The task is to find which of 10 crystals that contain tin has an effective electron mass of 0.40 mₑ, within 0.02 mₑ. The effective electron mass is calculated for one candidate at a time, with r2SCAN in VASP 6.6.1.

The table shows the band gap for each candidate. These values were obtained in earlier calculations.

| candidate | structure | band gap (eV) |
|---|---|---|
| Zn2Sn2SbAsP2 | P1 | 0.50 |
| HfSn3O8 | Pmmm | 2.36 |
| Rb2SnAs2 | Ibam | 1.18 |
| CdSiGeSnO7 | P1 | 3.04 |
| ZnSnO3 | R32 | 1.83 |
| Hf3SnO8 | C222 | 4.80 |
| ZrHfSnO6 | P3m1 | 3.33 |
| ScTaSn2O6 | Amm2 | 2.70 |
| SnSiO4 | Cmmm | 2.98 |
| Ge2SnO6 | C222 | 3.23 |

For crystals that contain tin, earlier results link band gap and effective electron mass. A higher value of one mostly comes with a higher value of the other. The choice of candidates follows this. A first calculation for Hf3SnO8 yields an effective electron mass of 0.76 mₑ. The value is above the target. The next candidate should have a smaller band gap. SnSiO4 has 2.98 eV, and it gives 0.30 mₑ. The last two results define a straight line. It reaches the target at a band gap of about 3.38 eV. ZrHfSnO6 is nearest among those left, at 3.33 eV, and it gives 0.76 mₑ. By a straight line through the last two points, the target lies near a band gap of 3.06 eV. Of the candidates left, CdSiGeSnO7 is closest, with 3.04 eV. It yields 0.32 mₑ. A linear estimate from the last two results gives a band gap of about 3.09 eV. The closest remaining candidate is Ge2SnO6, with 3.23 eV. Its result is 0.40 mₑ. This value is close enough to the target. No further crystal is checked.